The target is a lattice parameter c of 5.200 Å for FeSe (NiAs type), with a tolerance of 0.007 Å. The setting varied is share of Se replaced by As. Each run is a PET-OMat-S calculation in UPET 0.3.1. Only 0, 6.25, 12.5 and 25 % can be used as settings.

The first calculation is done at 25 %. It gives 5.089 Å. An extreme setting was tried first. The value it gave was too low. Only one direction is left open. With 6.25 %, the value is 5.197 Å. That is within the allowed distance from 5.200 Å. The search is complete.